Among 11 crystals that contain titanium, one with a maximum zone-centre phonon frequency without LO shift of 282.44 cm⁻¹, within 20.00 cm⁻¹, was searched for by calculating candidates one by one with PET-OMat-S in UPET.

For every candidate, the mean atomic mass is available beforehand, as listed below.

```
candidate                  mean atomic mass (u)
TiNbSi2 (Pmmm)                             49.2
Ti2NbPt (Heusler)                          95.9
TiTaAlRu (P4mm)                            89.2
TiTaAl2C4 (C2/m)                           41.4
TiAlRu6 (Pmm2)                             85.2
TiBiO3 (cubic perovskite)                  61.0
TiWSi2 (Pmc2_1)                            72.0
TiW5N6 (P-31m)                             87.6
TiCr4C5 (R-3m)                             31.6
La2TiFeO6 (Fm-3m)                          47.8
ZrTiO4 (C2/m)                              33.8
```

For crystals that contain titanium, earlier results indicate that the maximum zone-centre phonon frequency without LO shift is mostly lower where the mean atomic mass is higher. This served as a guide in the search. Starting with TiBiO3, we obtain a maximum zone-centre phonon frequency without LO shift of 485.48 cm⁻¹. With the value above the target, we turned to TiAlRu6, whose mean atomic mass is higher at 85.2 u, giving 320.55 cm⁻¹. From the last two results, a straight line meets the target at a mean atomic mass of roughly 90.8 u. Among those left, TiTaAlRu is nearest with 89.2 u, and its result is 295.33 cm⁻¹. This crystal is therefore the one sought, and the search ended after three runs.